This section looks for a crystal among 10 crystals that contain scandium whose band gap is 1.37 eV, within 0.09 eV. Candidates are calculated one after another with r2SCAN in VASP 6.6.1.

For each candidate, the volume per atom is already known from earlier calculations:

```
candidate            volume per atom (Å³)
ScGaIn2N4 (Pm)                      14.26
Lu3ScOs8 (P3m1)                     17.13
ScAs (rock salt)                    20.58
Sc2Zr4GaTe2 (Amm2)                  21.76
Sc2InN3 (P-3m1)                     11.87
ScAl2In3N6 (P2/m)                   11.12
Sc2Al3InCd3O12 (Cm)                 12.02
Sc3Ti2N3O4 (I-4m2)                  11.36
ScAl2InO6 (R3)                       9.98
Sc3AlIn2N6 (Pmm2)                   11.42
```

Within crystals that contain scandium, earlier results point to a smaller band gap for those with a larger volume per atom, in most cases. This serves as a guide in the search.

1. For Sc2Zr4GaTe2, the first candidate, the result is 0.00 eV.
2. Since the value is below the target, a candidate with a smaller volume per atom is chosen: Lu3ScOs8, at 17.13 Å³. Its result is 0.00 eV.
3. With the result too low, Sc2InN3 follows, having a smaller volume per atom of 11.87 Å³. It gives 1.41 eV.

Here the search is complete. This is the crystal that matches 1.37 eV.